# Finding the strain along [001] under uniaxial stress that gives WGe2 (I4/mmm) a target mean nearest-neighbour distance

The aim of this search is to find the strain along [001] under uniaxial stress at which the mean nearest-neighbour distance of WGe2 (I4/mmm) reaches 2.711 Å, within 0.002 Å. The question is answered with MACE-MPA-0 calculations in MACE 0.3.16. Runs can be carried out only at -1.5, -0.75, 0, +0.75 and +1.5 %, so the answer has to be found among these settings.

The initial run is made at 0 % and gives 2.701 Å.

Stretching a crystal usually moves its atoms apart, as is known from physics. With the current value too low, this fixes the side on which the next setting lies, and +1.5 % was therefore run. Its result was 2.720 Å.

By a linear estimate from the two most recent runs, the target lies at about +0.79 %. The calculation at the nearest available setting, +0.75 %, gives 2.711 Å.

This is close enough to the target to end the search, which took three runs in total.

All runs described in this section appear in the following table, listed in the sequence in which they were made.

| strain (%) | mean nearest-neighbour distance (Å) |
|---|---|
| 0 | 2.701 |
| 1.5 | 2.720 |
| 0.75 | 2.711 |